The question is which of 11 crystals of space group P6/mmm reaches a density of 3.6 g/cm³ within 0.2 g/cm³. Each candidate gets its own PBE calculation in VASP 6.6.1.

I already have the mean atomic mass for all candidates, as follows.

\begin{tabular}{lr}
\hline
candidate & mean atomic mass (u) \\
\hline
CaPtH2 & 59.29 \\
La3Si2Br & 92.13 \\
La2Ta & 152.92 \\
Pb4As & 180.74 \\
Sn2H3Br & 53.39 \\
Nb2P3 & 55.75 \\
InSb2 & 119.45 \\
LiHf3As2 & 115.38 \\
LiAl2 & 20.30 \\
Nb2SiN & 56.98 \\
AlSe & 52.98 \\
\hline
\end{tabular}

In earlier results for crystals of space group P6/mmm, the mean atomic mass and the density mostly rise together, with a higher mean atomic mass usually meaning a higher density. This guides my choice.

Starting with La2Ta, I obtain a density of 9.0 g/cm³. The result is too high. Next is AlSe, whose mean atomic mass is lower at 52.98 u, and it gives 4.5 g/cm³. Drawing a straight line through the two most recent results, the target corresponds to a mean atomic mass of roughly 32.99 u. Of the candidates left, LiAl2 (20.30 u) is nearest, and its result is 1.9 g/cm³. This entry ends the search. Judging by the computed values and the rule I followed, the target crystal would need a mean atomic mass from 20.30 u to 52.98 u. I could not find an untried candidate within those bounds. Of all results, AlSe's 4.5 g/cm³ was the closest.